Finding the pressure at which MoC (WC type) reaches a target mean nearest-neighbour distance

The task is to tune the pressure for MoC (WC type) until its mean nearest-neighbour distance is 2.186 Å, give or take 0.001 Å. Each run is a PET-OMat-S calculation in UPET 0.3.1. Only 0, 3, 6, 9 and 12 GPa can be used as settings.

We start at 0 GPa. The result is 2.197 Å. The value so far is too high. Since pressure usually brings the atoms closer together, the next setting is 6 GPa. It gives 2.185 Å. This meets the target of 2.186 Å. The search took two runs. For exactly 2.186 Å, interpolation gives a setting of about 5.50 GPa.